To find an elastic constant C11 of 119 GPa within 20 GPa among 9 crystals of space group P-6m2, candidates are calculated one at a time with HSE06 in the unnamed code.

The mean nearest-neighbour distance of each candidate, known from earlier calculations, is listed below.

| candidate | mean nearest-neighbour distance (Å) |
|---|---|
| NbRuGe | 2.589 |
| Sr2NiCuP2 | 2.594 |
| VRuGe | 2.518 |
| Sr2NiCuAs2 | 2.674 |
| Ta3WN4 | 2.202 |
| Ta3MoN4 | 2.201 |
| RuMoGe | 2.550 |
| Sr2NiCuSb2 | 2.830 |
| Ti3MoN4 | 2.123 |

Earlier results for crystals of space group P-6m2 show that those with a larger mean nearest-neighbour distance mostly have a lower elastic constant C11, which guides the choice.

We start with NbRuGe, whose elastic constant C11 comes out as 429 GPa. A larger mean nearest-neighbour distance should lower the result, so Sr2NiCuAs2 (2.674 Å) is calculated next, giving 133 GPa. This result is within tolerance of the target, so this is the crystal sought.